### Finding the pressure that gives MnSnO3 (R-3) a target density

At what pressure does MnSnO3 (R-3) reach a density of 6.36 g/cm³, to within 0.01 g/cm³? To find out, we run PBEsol calculations in Quantum ESPRESSO at several settings. Calculations are possible at 0, 2.5, 5 and 7.5 GPa, and at no other settings.

At 0 GPa, the first calculation comes out at 6.17 g/cm³. The result so far is too low. Since pressure raises the density, the next run moves to 2.5 GPa, which gives 6.27 g/cm³. The last two results, joined by a straight line, point to about 4.8 GPa. Running at the nearest available setting, 5 GPa, gives 6.36 g/cm³. This meets the target within the tolerance. The search took three runs in total.